For MnCuO2 (P-1), we search for the biaxial strain in the (001) plane that yields a density of 5.47 g/cm³ within 0.02 g/cm³, running PBEsol calculations in VASP. Only the settings 0, +1.5, +3 and +4.5 % enter the calculations, so the answer must come from among them.

The search starts at 0 %, where the result is 5.59 g/cm³. The search now has a value that is too high. Because stretching a crystal usually lowers its density, it turns to +1.5 %, and this run produces 5.48 g/cm³. This meets the target of 5.47 g/cm³ within the tolerance, so no further runs are needed.